**Finding a wanted defect formation energy among magnesium vacancies**

I have 11 magnesium vacancies to choose from and want one with a defect formation energy of 6.999 eV, within 0.300 eV. The defect formation energy is calculated with PBE in VASP, candidate by candidate.

The table shows the outward shift of the neighbours of the candidates, taken from earlier calculations.

```
candidate    crystal structure                                                 defect  mean outward shift of neighbours (Å)
MgRuN2                     R3m                           Mg vacancy, cell of 27 atoms                                 0.042
Mg4TeSeS2                 P3m1    Mg vacancy (next to 3 S and 1 Se), cell of 31 atoms                                 0.059
MgZnO2                     R3m                           Mg vacancy, cell of 27 atoms                                 0.244
MgZnCdO3                  P3m1                           Mg vacancy, cell of 23 atoms                                 0.257
Mg5In                    P-62m  Mg vacancy (next to 2 In and 10 Mg), cell of 35 atoms                                -0.038
MgPtSb            half-Heusler                           Mg vacancy, cell of 23 atoms                                 0.055
Mg2ZnO3                   Immm                           Mg vacancy, cell of 29 atoms                                 0.160
Mg2Cd4Se3S3              P-3m1                           Mg vacancy, cell of 35 atoms                                 0.160
MgBe4Au3                    R3                           Mg vacancy, cell of 31 atoms                                -0.119
Mg14HfSn                  Amm2             Mg vacancy (site 5 of 7), cell of 31 atoms                                -0.027
MgGa2O4                 spinel                           Mg vacancy, cell of 27 atoms                                 0.131
```

For magnesium vacancies, earlier results suggest that the defect formation energy is mostly higher where the outward shift of the neighbours is larger. I let this guide the search.

I start with the Mg vacancy in MgPtSb, whose defect formation energy comes out as 2.159 eV.

Since the value is too low, I choose a crystal with a larger outward shift of the neighbours, namely the Mg vacancy in MgZnO2 at 0.244 Å. Its result is 8.169 eV.

Too high, so the next candidate should have a smaller outward shift of the neighbours. I pick the Mg vacancy in Mg2ZnO3, with 0.160 Å, which gives 7.152 eV.

So this is the crystal the search was after, and I stop here.